Which share of Te replaced by S brings the Debye temperature of PbTe (rock salt) to 192 K, within 2 K? PBEsol calculations in Quantum ESPRESSO 7.5 give the answer. Runs are possible only at 0, 25, 50, 75 and 100 %.

The first run, at 75 %, gives 214 K. Too high. One run gives no direction, so the second is at 50 %, giving 202 K.

From the last two runs, a straight line points to about 29 %. Running at the nearest setting, 25 %, gives 193 K. This meets the target of 192 K within tolerance, and no further runs are needed.